## Finding a crystal with a set defect formation energy among point defects in crystals that contain titanium

This brief looks among 13 point defects in crystals that contain titanium for one with a defect formation energy of 2.96 eV, with a tolerance of 0.40 eV. Runs use r2SCAN in VASP, one candidate at a time.

Earlier calculations supply the following maximum shifts of a host atom for the candidates.

```
candidate	crystal structure	defect	max. shift of a host atom (Å)
TiTaNbAl9	Fmm2	Al vacancy (next to 8 Al, 2 Ta and 2 Ti), cell of 35 atoms	0.2
HfTi3N4	Pm-3m	Ti-on-Hf antisite, cell of 32 atoms	0.0
HfTiN	Cmmm	Ti-on-Hf antisite, cell of 24 atoms	0.1
HfTi2Si3C6	P31m	Ti vacancy, cell of 35 atoms	0.2
HfTi3O8	C222	O vacancy (site 2 of 3), cell of 35 atoms	0.1
Zr3TiO8	Immm	Ti-on-Zr antisite (site 1 of 2), cell of 36 atoms	0.2
TiNb2MoN4	P3m1	Mo-on-Nb antisite (site 2 of 2), cell of 32 atoms	0.0
TiGeO4	P-42_1m	Ge vacancy, cell of 23 atoms	0.6
Ti7WN8	P-3m1	Ti vacancy (site 1 of 3), cell of 31 atoms	0.2
HfTiSi4	F222	Ti-on-Hf antisite, cell of 36 atoms	0.1
TiO2	I4_1/amd	O vacancy, cell of 29 atoms	0.1
Hf3TiC2N2	R3m	Hf vacancy (site 3 of 3), cell of 31 atoms	0.1
Sr2ZrTiO6	I4/m	Sr vacancy, cell of 29 atoms	0.3
```

For point defects in crystals that contain titanium, earlier results show maximum shift of a host atom and defect formation energy mostly rising together: a larger maximum shift of a host atom usually means a higher defect formation energy. I pick candidates accordingly.

1. First, the Sr vacancy in Sr2ZrTiO6: 9.62 eV.
2. The result is above the target. Next is the Ti-on-Hf antisite in HfTi3N4, whose maximum shift of a host atom is smaller at 0.0 Å. It gives -0.12 eV.
3. Below the target, so the next candidate should have a larger maximum shift of a host atom. The Ti-on-Hf antisite in HfTiN, at 0.1 Å, gives 0.11 eV.
4. That is too low, so I turn to a crystal with a larger maximum shift of a host atom: the Al vacancy in TiTaNbAl9, at 0.2 Å. It gives 2.81 eV.

This crystal fits the requirement. Search complete.